The task is to find which of 9 films with (010) faces has an electron affinity of 3.420 eV, within 0.060 eV. The electron affinity is calculated for one candidate at a time with r2SCAN in the unnamed plane-wave code. Geometry relaxation had been carried out with PBEsol and was not repeated here. Values of band gap for each candidate, from earlier calculations, are listed below.

```
candidate,crystal structure,film,band gap (eV)
PdSeS(010),Pca2_1,5.7 Å,0.98
Na2MnCl4(010),Pbam,17.6 Å,3.10
Mg5Se2S3(010),Cm,4.1 Å,3.92
ZnBe2CdTe3Se(010),Cm,8.2 Å,2.55
Si3GeC(010),Cm,3.5 Å,1.00
SnO2(010),Pbca,4.8 Å,2.92
Al3SbAsP(010),Cm,4.1 Å,2.11
Ga3AlN4(010),Cm,4.7 Å,1.87
Bi2Se3(010),Pnma,8.2 Å,1.55
```

Among films with (010) faces, a larger band gap has mostly been found together with a smaller electron affinity in earlier results. This trend is used to select candidates. Na2MnCl4(010) is calculated first and gives 2.609 eV. The result falls short of the target. The next candidate has a smaller band gap: Al3SbAsP(010) (2.11 eV), which gives 3.693 eV. The linear estimate is a band gap of about 2.36 eV. Among the candidates not yet calculated, ZnBe2CdTe3Se(010) is closest with 2.55 eV. It gives 3.210 eV. The search terminates here, after three runs, with no crystal found. The current results, read against the search rule, indicate a band gap between 2.11 eV and 2.55 eV for the wanted crystal. No remaining candidate has a band gap within these limits. The closest computed value was 3.210 eV, for ZnBe2CdTe3Se(010).